### Finding the biaxial strain in the (11-20) plane that gives NbTe (NiAs type) a target volume per atom

Using r2SCAN in VASP, we looked for the biaxial strain in the (11-20) plane at which the volume per atom of NbTe (NiAs type) equals 24.023 Å³ to within 0.040 Å³. Because runs can only be done at -1, 0, +1 and +2 %, the question has to be settled at one of these settings.

At +1 %, the first calculation yields 23.798 Å³. Our current value is too low. Physics points the way here: stretching a crystal usually gives it more volume. Following that, we moved to +2 % and obtained 24.003 Å³. This lies within the tolerance of the target, so the search ends here, after two runs.